The aim was to find the strain along [010] under uniaxial stress for which the mean nearest-neighbour distance of Al2Ga3InN6 (Cm) equals 1.9509 Å to within 0.0004 Å. To this end, MACE-MPA-0 calculations were run with MACE. Calculations can be performed only at the following settings: -1, 0, +1 and +2 %.

The first run, at 0 %, gave 1.9470 Å. So far the result is too low. It is known that stretching a crystal usually moves its atoms apart. Accordingly, +2 % is chosen as the next setting, and 1.9518 Å is obtained.

The target falls between the values obtained at 0 % and +2 %. An intermediate run at +1 % gave 1.9497 Å. No setting reaches the target within the tolerance. The target of 1.9509 Å lies between the results for the neighbouring settings +1 % and +2 %, but neither result is close enough. The closest is obtained with +2 %, at 1.9518 Å. A straight line between the two results reaches the target at about +1.6 %.

The complete sequence of runs is given in the following table.

```
strain (%)  mean nearest-neighbour distance (Å)
0                                        1.9470
2                                        1.9518
1                                        1.9497
```